## Finding the strain along [001] under uniaxial stress that gives La2Sn2O7 (Fd-3m) a chosen density

Our target is a density of 6.821 g/cm³ for La2Sn2O7 (Fd-3m), with a tolerance of 0.004 g/cm³. The setting we vary is the strain along [001] under uniaxial stress, and each run uses r2SCAN in VASP 6.6.1. Runs are limited to -3, -2, -1 and 0 %, and no other setting can be chosen.

At −1 %, the first calculation gives 6.769 g/cm³. The next run uses −3 %. It was chosen because the value so far is too low and because stretching a crystal usually lowers its density. The result is 6.822 g/cm³. The result is within the tolerance, which ends the search. From interpolation between the runs, the setting for exactly 6.821 g/cm³ is about −2.96 %.